The question is at which strain along [001] under uniaxial stress the volume per atom of Sr2TiRuO6 (I4/m) reaches 12.49 Å³, within 0.01 Å³. I answered it with SevenNet-0 calculations in SevenNet 0.13.0. Keep in mind that runs are only possible at -1.5, 0, +1.5 and +3 %, so the answer has to be one of those settings.

First run: 0 %, giving 12.36 Å³. The value so far is too low. Since stretching a crystal usually gives it more volume, the next setting to try is +3 %, which gave 12.49 Å³. That sits within the tolerance of the target, so no further runs are needed. Total: two runs.